Goal: find which of 11 crystals that contain germanium has a Young's modulus of 68.79 GPa, within 7.00 GPa. Candidates are calculated one at a time with PET-OMat-S in UPET. Earlier calculations have already provided the volume per atom of every candidate:

```
candidate            volume per atom (Å³)
Ge4SnTe4S (R3m)                     27.90
Ta3Si4Ge2 (C2)                      15.27
GeSn4PbTe6 (C2/m)                   32.36
NiRuGe2 (Pmc2_1)                    14.34
GeSn3C2 (I-4m2)                     20.39
Pd3Pt2Ge2Sn3 (P3m1)                 20.80
SiGe2Pb (Cm)                        27.29
CdCuGe2P4 (I-4)                     21.02
Ti3GeO8 (C2)                        23.95
Si7Ge3 (I-4m2)                      21.32
Ir4Si3Ge (Pm)                       14.93
```

Earlier results show that for crystals that contain germanium the volume per atom and the Young's modulus mostly move in opposite directions: a larger volume per atom, a lower Young's modulus. The choice follows this rule.

Run 1, Ta3Si4Ge2: 284.77 GPa.

The result is above the target, so the next candidate has a larger volume per atom. GeSn4PbTe6, at 32.36 Å³, gives 53.56 GPa.

This is too low, so next is a crystal with a smaller volume per atom: SiGe2Pb, with 27.29 Å³. It gives 71.62 GPa.

The target of 68.79 GPa is met, and the search ends with this crystal.